Tuning the lattice parameter a of Zn2CrTe3 (Imm2) by pressure

I want to find the pressure at which Zn2CrTe3 (Imm2) has a lattice parameter a of 4.39 Å, within 0.01 Å. For this, I run SevenNet-0 calculations in SevenNet. The set of settings I can compute is fixed to 0, 1.5, 3 and 6 GPa, and no other setting can be checked.

Run 1 is at 6 GPa. It gives 4.22 Å. The last run left the value too low. Given that pressure usually shortens the lattice parameters, the next setting should be 1.5 GPa. With it I get 4.34 Å. The linear estimate from the last two runs is about −0.4 GPa. The closest setting is 0 GPa. It gives 4.39 Å. The result lies within the tolerance. I end the search after three runs.